Among 13 films that contain antimony, one with a surface energy of 0.418 J/m² (tolerance 0.020 J/m²) is sought. Each candidate is calculated in turn at the MACE-MPA-0+D3(BJ) level in MACE.

Values of mean nearest-neighbour distance for each candidate, from earlier calculations, are listed below.

<table>
<tr><th>candidate</th><th>crystal structure</th><th>film</th><th>mean nearest-neighbour distance (Å)</th></tr>
<tr><td>In5Sb2As3(100)</td><td>I-4m2</td><td>6.7 Å</td><td>2.69</td></tr>
<tr><td>GaAlSb2(11-20)</td><td>R3m</td><td>8.8 Å</td><td>2.64</td></tr>
<tr><td>Sb2O3(001)</td><td>Pccn</td><td>8.1 Å</td><td>2.01</td></tr>
<tr><td>In6SbAs2P3(10-10)</td><td>P31m</td><td>19.2 Å</td><td>2.58</td></tr>
<tr><td>Na3Sb(0001)</td><td>P6_3/mmc</td><td>14.2 Å</td><td>3.07</td></tr>
<tr><td>In2SbAs(11-20)</td><td>R3m</td><td>9.1 Å</td><td>2.69</td></tr>
<tr><td>CdSbS2Br(010)</td><td>C2/m</td><td>7.8 Å</td><td>2.57</td></tr>
<tr><td>Al2SbP(11-20)</td><td>P3m1</td><td>10.2 Å</td><td>2.41</td></tr>
<tr><td>Al4GaSb4P(11-20)</td><td>R3m</td><td>8.5 Å</td><td>2.55</td></tr>
<tr><td>CdSb(001)</td><td>Pbca</td><td>12.8 Å</td><td>2.81</td></tr>
<tr><td>GaSb(10-10)</td><td>wurtzite</td><td>3.8 Å</td><td>2.65</td></tr>
<tr><td>NbFeSb(110)</td><td>half-Heusler</td><td>4.2 Å</td><td>2.47</td></tr>
<tr><td>Al3In3Sb2AsP3(10-10)</td><td>P31m</td><td>6.3 Å</td><td>2.46</td></tr>
</table>

Earlier results show that surface energies of films that contain antimony mostly fall as their mean nearest-neighbour distances rise. The choice of candidates follows this. The search starts with In5Sb2As3(100), which gives 0.634 J/m². Too high. Moving to a larger mean nearest-neighbour distance, the next run is CdSb(001) (mean nearest-neighbour distance 2.81 Å), with a result of 0.513 J/m². The result exceeds the target. The next candidate has a larger mean nearest-neighbour distance: Na3Sb(0001) (3.07 Å), which gives 0.413 J/m². The crystal therefore matches the target, and no further candidates are needed.